### Finding the pressure that gives TiPbSO2 (P4/mmm) a chosen lattice parameter c

Our target is a lattice parameter c of 4.83 Å for TiPbSO2 (P4/mmm), within 0.01 Å. We vary the pressure and calculate each setting with PBE in Quantum ESPRESSO. We restrict the search to 0, 2.5, 5 and 7.5 GPa, since these are the only settings at which a run is possible.

We start with 5 GPa and obtain 4.88 Å.

So far the result is too high. We know that pressure usually shortens the lattice parameters. This points us to 7.5 GPa, and the run there gives 4.83 Å. That value lies close enough to the target, 4.83 Å, and we stop after two runs.